## Pressure and the mean nearest-neighbour distance of Ga2CdS4 (I-4)

The aim is to find the pressure at which the mean nearest-neighbour distance of Ga2CdS4 (I-4) reaches 2.279 Å, within 0.002 Å. Calculations with PBEsol in VASP are used to answer this. Because the runs were restricted to 0, 1.5, 3 and 6 GPa, intermediate settings are not considered here.

A first calculation is made at 0 GPa and gives 2.319 Å.

As the result is too high and pressure usually brings the atoms closer together, the search moves to 3 GPa. That run gives 2.296 Å.

According to a linear estimate from the last two runs, the target lies at about 5.2 GPa. A run at the nearest available setting, 6 GPa, gives 2.278 Å.

The result is close enough to the target value of 2.279 Å, so the search ends after three runs.